Strain along [001] under uniaxial stress needed for a given effective hole mass in GaInN2 (Cm)

The aim is to find the strain along [001] under uniaxial stress at which GaInN2 (Cm) has an effective hole mass of 0.188 mₑ, within 0.005 mₑ. Method: PBEsol in VASP 6.6.1. The available settings are -3, -1.5, 0, +1.5 and +3 %, and no others can be run.

First run: 0 %, result 0.214 mₑ. That is too high, and one run does not show which way to go. A second run at +3 % gives 0.157 mₑ.

The last two results, joined by a straight line, hit the target at about +1.4 %. A run at +1.5 %, the nearest setting, gives 0.185 mₑ. That result is close enough to 0.188 mₑ. The search stops after three runs.